## Pressure and the density of Zn3HgS4 (Pm)

We seek the pressure at which Zn3HgS4 (Pm) has a density of 5.25 g/cm³, within 0.02 g/cm³. The answer comes from Stillinger-Weber calculations in LAMMPS. The available settings are 0, 1.5, 3, 4.5 and 6 GPa. No others can be used.

The search begins at 0 GPa, with a result of 5.17 g/cm³. The value so far is too low. It is known that pressure raises the density. The next run therefore used 1.5 GPa and gave 5.25 g/cm³. This matches the target within the tolerance, so the search ends after two runs.